Goal: an electron affinity of 4.65 eV, within 0.07 eV, among 10 films with (11-20) faces. Candidates are calculated singly with PBE in GPAW.

Table: band gap for each candidate, taken from earlier calculations.

```
candidate         crystal structure             film  band gap (eV)
SiGe3(11-20)                   P3m1  6.0 Å, H-capped          1.913
AlGaAsN(11-20)                  R3m            5.4 Å          0.280
MgSiN2(11-20)                  P3m1            6.2 Å          1.864
CsGeBr3(11-20)                  R3m            4.0 Å          2.941
MgZn2SeS2(11-20)               P3m1            5.9 Å          2.455
CsRbI2(11-20)                  R-3m            8.1 Å          3.187
ZnSiP2(11-20)                  P3m1            9.5 Å          0.166
ZnBeSe2(11-20)                 P3m1            5.8 Å          2.409
LiGaTe2(11-20)                  R3m           11.0 Å          0.676
MgSiO3(11-20)                   R-3            9.6 Å          3.543
```

The choice of candidate rests on a trend from earlier results for films with (11-20) faces. Those with a larger band gap mostly show a smaller electron affinity.

For the first candidate, MgSiO3(11-20), the result is 3.14 eV.

The result is too low. With a smaller band gap of 1.864 eV, MgSiN2(11-20) is next and gives 3.11 eV.

The step to MgSiN2(11-20) went the wrong way, contrary to the rule of thumb. The band gap is only part of the picture. To bring the value up, the next candidate has a smaller band gap: AlGaAsN(11-20) (0.280 eV). It returns 4.64 eV.

With 4.64 eV, AlGaAsN(11-20) meets the target after three runs.